### Choice of uniaxial strain along z for a target volume per atom of Mo (bcc)

For Mo (bcc), the uniaxial strain along z giving a volume per atom of 16.16 Å³ (within 0.02 Å³) is determined by PBE calculations in the unnamed plane-wave code. Only the settings -3, -2.5, -2, -1.5, -0.5, 0, +0.5, +1, +1.5, +2, +2.5 and +3 % are accessible to the calculations.

The run at 0 % comes first and gives 15.79 Å³.

The value so far is too low. Since stretching a crystal usually gives it more volume, the next setting is +1 %, which gives 15.95 Å³.

By linear estimate from the last two runs, the target lies at about +2.31 %. The run at +2.5 %, the nearest setting available, gives 16.19 Å³.

Between +1 % and +2.5 % the target is crossed, so +2 % comes next and yields 16.11 Å³.

With the target of 16.16 Å³ falling between the results for the neighbouring settings +2 % and +2.5 %, and neither within tolerance, the search ends without a match. The best available setting is +2.5 %, giving 16.19 Å³. The target would be reached at about +2.31 % on a straight line between the two.

Summary of all runs in order of execution:

```
strain (%)  volume per atom (Å³)
0                          15.79
1                          15.95
2.5                        16.19
2                          16.11
```